Target: a minimum direct gap of 3.25 eV for Ba2TiSnO6 (Fm-3m), within 0.01 eV. The setting to vary is the pressure. All runs use LDA in FLEUR. The geometries were not relaxed in these runs. They had been relaxed with PBEsol before. Settings are fixed in advance. They are 0, 2, 4, 6 and 8 GPa, and runs are possible at these only.

A first calculation at 6 GPa gives 3.20 eV.

The value is too low. With only one run, the right direction is unclear. The second run, at 8 GPa, gives 3.24 eV.

That is close enough to 3.25 eV. No further runs are needed.